The target is a strain normal to the plane of 0.84 % for TaWTe2Se2 (P3m1), to within 0.08 %. Runs with PBE+D3(BJ) in GPAW at different values of the biaxial strain in the (0001) plane are used to locate it. The calculations are restricted to the following settings: -1.5, -0.75, +0.75 and +1.5 %.

The first run, at +0.75 %, gives -0.48 %. Because a crystal that is stretched in a plane usually gets thinner across it, a result that is too low tells us which side of the range to try next. We therefore choose -0.75 % and obtain 0.44 %.

Based on a linear estimate through the last two runs, the target should lie at about -1.40 %. At -1.5 %, the nearest available setting, the result is 0.79 %. The search is therefore complete after three runs.